### The pressure at which AlN (rock salt) reaches a set band gap

The task is to find the pressure at which the band gap of AlN (rock salt) reaches 4.36 eV, within 0.02 eV. Calculations with PBE in the unnamed code answer this. Calculations are available only at -2, -1, 0, 0.3, 0.7, 1.5, 3, 7.5 and 10 GPa.

Run 1 is at 1.5 GPa and gives 4.49 eV. This value is too high. One run does not show which way to go. A second run is therefore made at 0.7 GPa. It gives 4.46 eV. A linear estimate gives about -1.97 GPa. The run is made at -2 GPa, as close as the settings allow. The result is 4.36 eV. This value is close enough to the target. The search is complete.